Goal: find, among 11 crystals of three elements, one with a maximum zone-centre phonon frequency without LO shift of 305.2 cm⁻¹ (±30.0 cm⁻¹). Each candidate is calculated in turn with PET-MAD-S 1.6 in UPET. Candidates and their known mean atomic mass:

```
candidate,structure,mean atomic mass (u)
Pb3TeS2,P-3m1,135.55
Al4Sb3P,P-4m2,63.02
BaLiBi,P-6m2,117.75
TiWSi2,Pmm2,71.97
LiAgH2,R-3m,29.21
Ti8Si7Ge,Fmmm,40.76
GaIn3N4,Pm,58.78
Pb3Te2S,I4/mmm,151.48
LaPtSb,P-6m2,151.92
CaHgH3,R3c,48.74
Hf3W4Si5,Cm,117.60
```

Among crystals of three elements, those with a higher mean atomic mass have mostly had a lower maximum zone-centre phonon frequency without LO shift in earlier results. That guides which candidate to try. First candidate GaIn3N4, result 622.7 cm⁻¹. Above the target. A higher mean atomic mass is tried with Hf3W4Si5 (117.60 u), which gives 442.2 cm⁻¹. Too high. A higher mean atomic mass should help, so Pb3TeS2 (135.55 u) comes next and yields 211.0 cm⁻¹. A linear estimate from the last two points gives a mean atomic mass of about 128.24 u. BaLiBi (117.75 u) is nearest and gives 317.6 cm⁻¹. So this one matches 305.2 cm⁻¹, and the search ends here.